# Tuning the minimum direct gap of AlF3 (R-3c) by biaxial strain in the (0001) plane

This section determines, by PBEsol calculations in VASP 6.6.1, the biaxial strain in the (0001) plane for which the minimum direct gap of AlF3 (R-3c) is 7.67 eV, within 0.02 eV. Results may be obtained at -3, -1.5, 0, +1.5 and +3 %, but not at intermediate or other settings.

The first run, at -1.5 %, gives 7.89 eV. Since the value is too high and its dependence on the setting is not yet known, a further run is made at -3 %. It gives 7.99 eV. The straight line through the two most recent points crosses the target at about +1.8 %. A run at +1.5 %, the nearest available setting, gives 7.67 eV. This satisfies the tolerance. In total the search comprised three runs.